We searched 15 crystals of space group I-42m for one with a mean nearest-neighbour distance of 2.6067 Å, within 0.0200 Å. Each candidate was calculated in turn with PET-OMat-S in UPET 0.3.1. The mean atomic mass of each candidate is known and given in the table.

<table>
<tr><th>candidate</th><th>mean atomic mass (u)</th></tr>
<tr><td>ZnIn2S4</td><td>60.47</td></tr>
<tr><td>ScTi2AgO6</td><td>34.46</td></tr>
<tr><td>Nb3P</td><td>77.42</td></tr>
<tr><td>NaAg2PS4</td><td>49.74</td></tr>
<tr><td>HfSn3S8</td><td>65.92</td></tr>
<tr><td>BeCu2SnSe4</td><td>71.34</td></tr>
<tr><td>GaAgHg2Se4</td><td>111.83</td></tr>
<tr><td>HfTi3S8</td><td>48.21</td></tr>
<tr><td>LaScAl2O6</td><td>33.38</td></tr>
<tr><td>MgIn2Se4</td><td>81.40</td></tr>
<tr><td>Sr3Li4PbN4</td><td>46.15</td></tr>
<tr><td>Al2Ga2P3N</td><td>37.54</td></tr>
<tr><td>Zr3HfO8</td><td>48.35</td></tr>
<tr><td>AlFe6AsN2</td><td>46.50</td></tr>
<tr><td>La4MnFeCo2Si4</td><td>74.72</td></tr>
</table>

The choice of candidates followed a trend from earlier results for crystals of space group I-42m. In these, the mean atomic mass and the mean nearest-neighbour distance mostly rise together.

The first calculation, for NaAg2PS4, gives 2.2942 Å. The value is too low. The next candidate, Nb3P, has a higher mean atomic mass of 77.42 u and gives 2.5938 Å. Its value matches 2.6067 Å within the tolerance, so this crystal is the one we looked for.